At which biaxial strain in the (001) plane does the effective hole mass of CsCuCl3 (C222_1) come to 2.03 mₑ, within 0.03 mₑ? This is answered with PBEsol in VASP. The available runs are limited to -1, -0.5, 0, +0.5 and +1 %.

The first run, at 0 %, gives 2.16 mₑ. This is above the target. A second run, at -1 %, is needed to find the direction. It gives 1.94 mₑ. A straight line through the last two runs reaches the target at about -0.59 %. The nearest setting available is -0.5 %. It gives 2.04 mₑ. The search ends here. At -0.5 %, the value is 2.04 mₑ, within the tolerance. It took three runs.